Here the task is to find which biaxial strain in the (0001) plane gives ScInN2 (R-3m) a volume per atom of 12.120 Å³, within 0.020 Å³, and AM05 calculations in SIESTA do the work. What we have to work with is a fixed set of settings, namely -0.75, 0, +0.75 and +1.5 %.

The first run is at 0 %, and it comes out at 11.991 Å³. What we have so far is too low. Physics helps here: stretching a crystal usually gives it more volume. Following that, the next setting is +0.75 %, and it gives 12.118 Å³. That is within the tolerance of the target, so the search stops here.